**The defect formation energy of indium vacancies and the choice of a crystal**

Here the search runs over 10 indium vacancies. The aim is a defect formation energy of 1.2 eV, within 0.2 eV, and each candidate is calculated separately with MACE-MPA-0 in MACE. The table below lists the outward shift of the neighbours of each candidate, as known from earlier calculations.

\begin{tabular}{lrrr}
\hline
candidate & crystal structure & defect & mean outward shift of neighbours (Å) \\
\hline
InAg3 & Cu3Au type & In vacancy, cell of 31 atoms & -0.054 \\
ScZnInO4 & R3m & In vacancy, cell of 27 atoms & 0.310 \\
In4As3P & R3m & In vacancy (site 3 of 4), cell of 31 atoms & -0.194 \\
Al4InN5 & R3m & In vacancy, cell of 39 atoms & 0.020 \\
La2InNi2 & P4/mbm & In vacancy, cell of 29 atoms & 0.056 \\
InCuO2 & R-3m & In vacancy, cell of 27 atoms & 0.268 \\
AlGa2In3N6 & P3m1 & In vacancy (site 1 of 3), cell of 35 atoms & 0.080 \\
In2SbAs & R-3m & In vacancy, cell of 27 atoms & -0.290 \\
InPt6Sb & P4/mmm & In vacancy, cell of 31 atoms & -0.075 \\
InP & zinc blende & In vacancy, cell of 31 atoms & -0.177 \\
\hline
\end{tabular}

For indium vacancies, previous results indicate that the outward shift of the neighbours and the defect formation energy tend to rise together, those with a larger outward shift of the neighbours mostly having a higher defect formation energy. We use this to pick candidates.

The search starts with the In vacancy in InP. Its defect formation energy is 2.7 eV. This is too high, so the next candidate should have a smaller outward shift of the neighbours: the In vacancy in In2SbAs, with an outward shift of the neighbours of -0.290 Å. It gives 0.6 eV. Joining the last two results by a straight line, we expect the target at an outward shift of the neighbours of about -0.258 Å. Among those left, the In vacancy in In4As3P (-0.194 Å) is nearest and gives 2.7 eV. At this point the search ends without a match. The results so far, together with the rule that guided the search, indicate that the crystal we want should have an outward shift of the neighbours between -0.290 Å and -0.194 Å. None of the untried candidates falls in that range. The closest result came from the In vacancy in In2SbAs, at 0.6 eV.